Among 14 crystals that contain arsenic, we look for one whose effective electron mass is 1.114 mₑ, to within 0.020 mₑ. Each candidate is calculated in turn with PBE, using CP2K 2026.2. We begin from the band gap of the candidates, available from earlier calculations and listed below.

| candidate | band gap (eV) |
|---|---|
| Al3In3Sb2As2P2 (Cm) | 0.3 |
| MgGeAsP (I2_12_12_1) | 1.0 |
| Ga3B3AsN5 (Cm) | 0.4 |
| NaAsF4 (Cmmm) | 2.4 |
| AlIn3As2P2 (Amm2) | 0.4 |
| Al3In2SbAs4 (Cm) | 0.5 |
| Al3Ga3Sb2As4 (Cm) | 0.4 |
| Al4AsP3 (P-43m) | 1.4 |
| AlGaInAs3 (Cc) | 0.3 |
| Al4Ga3As3P4 (R3m) | 1.1 |
| Ga5As3P2 (R3m) | 0.5 |
| LiAsSe2 (R-3m) | 0.8 |
| NaAsSeS (R3m) | 0.9 |
| Ca6AsPN2 (Pmn2_1) | 1.1 |

The choice is guided by what earlier results show for crystals that contain arsenic: a larger band gap usually comes with a larger effective electron mass. We begin with Al4Ga3As3P4 and obtain 0.113 mₑ. Since the value is too low, the next candidate is NaAsF4, with a larger band gap of 2.4 eV. Its result is 1.114 mₑ. This crystal satisfies the search, which ends here after two runs.